### Matching a wanted Debye temperature within crystals that contain molybdenum

Among 12 crystals that contain molybdenum, one with a Debye temperature of 372.61 K (tolerance 20.00 K) is sought. Each candidate is calculated separately, PBEsol in VASP 6.6.1. The table lists the volume per atom of each candidate, taken from earlier calculations.

```
candidate          volume per atom (Å³)
MoC (rock salt)                  10.142
Mo6SiGe (Pm-3)                   14.607
TaMoC2 (Imm2)                    10.748
AlRu2Mo (Heusler)                13.878
MoAs (NiAs type)                 15.842
MoB3 (R-3m)                       9.050
TiMo3 (P2/m)                     15.264
Rb4MoS4 (P-43m)                  32.054
NbMo2CN2 (P-6m2)                 10.219
Nb5WMo4 (P4/mmm)                 16.331
Mo3Si (Pm-3n)                    14.372
IrMo (Pmma)                      14.538
```

For crystals that contain molybdenum, earlier results link volume per atom and Debye temperature: where the volume per atom is larger, the Debye temperature is mostly lower. This sets the order of the search. The search starts at MoB3, which gives a Debye temperature of 984.68 K. The result is too high. Moving to a larger volume per atom, Rb4MoS4 at 32.054 Å³ gives 167.28 K. Too low, so a crystal with a smaller volume per atom is next: Nb5WMo4 (volume per atom 16.331 Å³). It gives 380.23 K. The result is close enough to 372.61 K, and the search ends with this crystal.